Using rev-vdW-DF2 in Quantum ESPRESSO, we seek the strain along [100] under uniaxial stress for which the minimum direct gap of Sn8Te2Se3S3 (Pm) comes to 0.42 eV, allowing a tolerance of 0.01 eV. Runs were possible at -3, -1.5, 0, +1.5 and +3 % and at no other settings, which limits the question to these points.

We begin at 0 %, which yields 0.53 eV.

This is too high, and a single run does not show which way to go, so a second run is made at +3 %. It gives 0.65 eV.

Following a linear estimate of about −2.8 % from the last two runs, we take the closest available setting, −3 %, which gives 0.43 eV.

This lies within the tolerance, so the search ends here.